**Screening crystals of three elements for a target band gap**

I want to find, among 8 crystals of three elements, one with a band gap of 1.2 eV, within 0.1 eV. I compute the candidates one after another with MS2 in VASP 6.6.1. All structures used here had first been relaxed with PBE.

The table lists the known mean atomic mass of each candidate.

| candidate | mean atomic mass (u) |
|---|---|
| ZrSiGe (Fdd2) | 64 |
| YScO3 (P6_3/mmc) | 36 |
| CaCd2As2 (P-3m1) | 83 |
| HgCdTe2 (P3m1) | 142 |
| CoRuSi4 (R-3m) | 45 |
| Cd4SeS3 (R3m) | 78 |
| BeAl2O4 (Pnma) | 18 |
| HfMoN2 (P-6) | 76 |

I guide the choice by a trend seen in earlier results for crystals of three elements: those with a higher mean atomic mass mostly have a smaller band gap. Run 1: CoRuSi4, with a band gap of 0.0 eV. The value is below the target. I move to BeAl2O4, whose mean atomic mass is lower (18 u), and obtain 6.6 eV. Linear estimate from the last two results: the target at a mean atomic mass near 40 u. The closest remaining candidate is YScO3, with 36 u, and it yields 3.5 eV. I stopped the search after three runs. The results and the search rule point to a mean atomic mass between 36 u and 45 u for a crystal with a value near 1.2 eV, yet no candidate I have not yet computed lies in this interval. Of the crystals computed, CoRuSi4 came closest, with 0.0 eV.